Calculations with PBE in SIESTA 5.4.2 are used to find a suitable pressure for Ir (fcc). The target is a Fermi velocity of 7.730 ×10⁵ m/s. The tolerance is 0.020 ×10⁵ m/s. Only the settings 0, 4, 8 and 12 GPa are available for runs.

The first run is at 0 GPa. It gives 7.598 ×10⁵ m/s.

An extreme setting was used first. Its result is too low. This leaves the settings on one side only. The workflow selects 4 GPa from them and obtains 7.722 ×10⁵ m/s. The result is close enough to the target. The search finishes after two runs.